Calculations with PBE+D3(BJ) in GPAW 26.7.0 determine at which pressure the lattice parameter c of MoAsI (Pnma) reaches 11.9578 Å within 0.0200 Å. Runs exist for 0, 2, 4 and 6 GPa and for no other setting.

We start at 0 GPa, which gives 12.3591 Å. The result is too high. It is known that pressure usually shortens the lattice parameters, which points to 2 GPa. The run at 2 GPa gives 12.1584 Å. From a straight line through the last two results, the target lies at about 4.0 GPa. We run at 4 GPa, the nearest setting available, and obtain 12.0221 Å. Since the last step fell short, the run at 6 GPa, further in the same direction, follows and gives 11.9160 Å. Between the neighbouring settings 4 GPa and 6 GPa the result passes the target of 11.9578 Å, yet neither run is within tolerance. The nearest result is 11.9160 Å, from 6 GPa. Interpolating linearly gives about 5.2 GPa for the target.